Picking one of the crystals of three elements by its formation energy

Among 12 crystals of three elements, which one reaches a formation energy of -1.494 eV/atom, within 0.080 eV/atom? We calculate the formation energy with PBE+U in VASP, candidate by candidate.

The following table lists the volume per atom of the candidates. All values come from earlier calculations.

| candidate | volume per atom (Å³) |
|---|---|
| EuCo9Sn2 (I4_1/amd) | 14.40 |
| Cr7SbO12 (Cm) | 10.70 |
| Gd5Al9Ga6 (R-3m) | 19.77 |
| Li2V6O13 (C2/m) | 11.70 |
| Eu3Al7Pt2 (R-3m) | 20.86 |
| Mn4BO7 (P6_3) | 10.75 |
| Gd2In5Au3 (P-4m2) | 24.88 |
| MgMnO3 (R-3) | 10.06 |
| KV4O9 (Pmn2_1) | 12.64 |
| K2V6O13 (C2/m) | 12.84 |
| V2S3O9 (P1) | 14.77 |
| Rb2Fe3O4 (C2/c) | 16.52 |

Earlier results for crystals of three elements show a trend. Those with a larger volume per atom mostly have a higher formation energy. We use this to guide the choice.

First candidate: Gd2In5Au3, with a formation energy of -0.311 eV/atom.

Above the target, so we move to a smaller volume per atom. Gd5Al9Ga6 (19.77 Å³) yields -0.452 eV/atom.

Too high. The next choice is V2S3O9, whose volume per atom is smaller, at 14.77 Å³. Its result is -1.945 eV/atom.

Linear estimate from the last two results: volume per atom about 16.28 Å³. Closest remaining candidate Rb2Fe3O4 (16.52 Å³) gives -1.453 eV/atom.

The target was -1.494 eV/atom. This crystal meets it, so the search stops here.